We want the lattice parameter b of Na2TaNbO6 (Pmm2) at 7.82 Å, within 0.01 Å. Calculations with SevenNet-0 in SevenNet tell us which pressure achieves this. We restrict the search to 0, 3, 6, 9 and 12 GPa, since these are the only settings at which a run is possible.

Our first setting is 0 GPa. It gives 7.95 Å. The value so far is too high. Since pressure usually shortens the lattice parameters, we move to 6 GPa, which gives 7.88 Å. A linear estimate from the last two runs points to about 11.1 GPa. We run at 12 GPa, the closest setting we have, and get 7.82 Å. We are now within the tolerance, so no further run is needed. The search takes three runs in total.